This page records a search for the strain along [1-100] under uniaxial stress that brings the band gap of SiO2 (P6_222) to 5.445 eV (tolerance 0.007 eV), using PBEsol as implemented in VASP. Runs can be carried out at 0, +1.5, +3 and +4.5 % and at no other settings.

Starting at 0 %, the calculation returns 5.525 eV. The value from the first run, taken at an end of the range, was too high. Since the search cannot go further in that direction, it proceeds to +3 %, where the value is 5.447 eV. As this lies within the tolerance around the target value, 5.445 eV, the search stops here after two runs.